Our goal here: a lattice parameter c of 8.7199 Å for TiAl2CoNi2 (Amm2), within 0.0100 Å, by choosing the right pressure. All runs are done with PBEsol in VASP. The settings we are able to run are 0, 4, 8 and 12 GPa, and no others.

We start at 0 GPa and get 8.9766 Å. We know that pressure usually shortens the lattice parameters. With the current value too high, that points towards 4 GPa, and the run there gives 8.8815 Å. The linear estimate from the last two runs is about 10.8 GPa. At 12 GPa, the nearest available setting, we get 8.7228 Å. That falls within the tolerance, so the search is finished.